## Finding the biaxial strain in the (110) plane that gives BaCaTi2O6 (P4/mmm) a target mean nearest-neighbour distance

Target: a mean nearest-neighbour distance of 2.153 Å for BaCaTi2O6 (P4/mmm), to within 0.002 Å, by varying the biaxial strain in the (110) plane. Calculations were done with PBE in VASP 6.6.1. The settings open to us are limited to 0, +1.5, +3 and +4.5 %.

A first calculation at 0 % yields 2.121 Å. Because stretching a crystal usually moves its atoms apart, a result that is too low calls for a move towards +1.5 %. That run gives 2.133 Å. The last two points, joined by a straight line, meet the target at about +4.0 %. We used +4.5 %, the nearest setting, which gives 2.152 Å. That meets the tolerance, and the search finishes after three runs.